The aim is to determine the pressure for which Si3Ge2Sn3 (R3m) attains a lattice parameter c of 40.574 Å, within a tolerance of 0.020 Å. The calculations are carried out in the unnamed code with PBEsol. Calculations are available only at the following settings: 0, 0.5, 1, 1.5 and 2 GPa.

The initial setting is 0 GPa, and the corresponding result is 40.982 Å.

So far the result is too high. It is known that pressure usually shortens the lattice parameters. The search therefore moves to 1 GPa, which yields 40.776 Å.

Linear estimation from the two latest results suggests a setting of about 1.98 GPa. The nearest one available, 2 GPa, returns 40.584 Å.

The deviation from the target is within the tolerance, and the search stops here.